At which share of Ti replaced by Ge does the volume per atom of TiO2 (P6_3/mmc) reach 20.74 Å³, within 0.20 Å³? We answer this with calculations using PBEsol in VASP. Runs are available at 0, 25, 50, 75 and 100 % and at no other settings.

The first run, at 50 %, gives 22.63 Å³. That is too high. With one run we cannot yet tell which way to go, so we try 75 % next and get 21.72 Å³. Since the last step helped but fell short, the next run is at 100 %, further along. It gives 20.84 Å³. That is within the tolerance, and no further runs are needed.